### Debye temperature among crystals of three elements

The task is to find, among 12 crystals of three elements, a crystal whose Debye temperature is 177 K to within 10 K. The Debye temperature is computed with PET-OMAD-S in UPET 0.3.1, one crystal after another.

Earlier calculations give the mean nearest-neighbour distance of each candidate, as listed in the table below.

```
candidate  structure  mean nearest-neighbour distance (Å)
Na4IF3         Pm-3m                                 2.71
Al3InP4          R3m                                 2.38
HfGeO4        I4_1md                                 1.91
GaIn3N4        P-43m                                 2.04
MgSiS3           R-3                                 2.34
CdPbSe2       P4/mmm                                 2.94
BaW2O6         P-31m                                 2.05
Ta3NbSe6          Pm                                 2.56
HfSnS4          Imma                                 2.54
ScZr2B6         R-3m                                 2.04
Ba2TeSe       P4/mmm                                 3.38
TaMoC2          Pmm2                                 2.20
```

For crystals of three elements, earlier results suggest a simple rule: a larger mean nearest-neighbour distance usually means a lower Debye temperature. We let this rule steer the search. For HfGeO4, the first crystal we calculate, the Debye temperature is 523 K. That is too high, so the next candidate has a larger mean nearest-neighbour distance: Ta3NbSe6, with 2.56 Å. It gives 270 K. Drawing a straight line through the last two results, we expect the target at a mean nearest-neighbour distance of roughly 2.80 Å. We take Na4IF3 (2.71 Å) and obtain 291 K. Here the trend breaks down: Na4IF3 ends up further from the target. We keep in mind that the mean nearest-neighbour distance is only a rough guide and continue. To bring the value down, I go to a crystal with a larger mean nearest-neighbour distance: CdPbSe2 (2.94 Å). It gives 204 K. The value exceeds the target. Next is Ba2TeSe, with a larger mean nearest-neighbour distance, namely 3.38 Å. The calculation gives 183 K. So this is the crystal we were looking for.